## Finding the strain along [100] under uniaxial stress that gives MgZn5O6 (P-4m2) a chosen transverse strain

The question is at which strain along [100] under uniaxial stress the transverse strain of MgZn5O6 (P-4m2) reaches −0.237 %, within 0.050 %. Calculations with PBE in Quantum ESPRESSO answer it. Runs are available only at the following settings: -1.5, -0.75, +0.75 and +1.5 %.

Starting at −0.75 % gives a value of 0.260 %.

The value so far is too high. It is known that a crystal that is stretched in one direction usually shrinks across it. The next setting is chosen on the side this points to. That setting is +1.5 %. It gives −0.525 %.

The last two runs define a straight line. It meets the target at about +0.67 %. At +0.75 %, the nearest setting, the value is −0.259 %.

This meets the target. The answer is +0.75 %, with a value of −0.259 %. The search took three runs.

Table of runs, in order of calculation:

\begin{tabular}{lr}
\hline
strain (\%) & transverse strain (\%) \\
\hline
-0.75 & 0.260 \\
1.5 & -0.525 \\
0.75 & -0.259 \\
\hline
\end{tabular}